## A wanted minimum optical phonon frequency for NiPtW2 (Pmmm), reached by changing the biaxial strain in the (001) plane

This search looks for the biaxial strain in the (001) plane that gives NiPtW2 (Pmmm) a minimum optical phonon frequency of 63 cm⁻¹, within 1 cm⁻¹. All runs use PET-OMat-S in UPET. The choice is limited to 0, +0.5, +1 and +1.5 %. Runs at other settings are not possible.

Run 1, at 0 %: 76 cm⁻¹.

An extreme setting was used for the first run. The value it gave was too high. The search can only move one way from there. +1 % came next. It gave 69 cm⁻¹.

Drawing a straight line through the two latest runs points to about +1.86 %. So the next run is at +1.5 %, which gives 64 cm⁻¹.

This is close enough. The search is complete after three runs.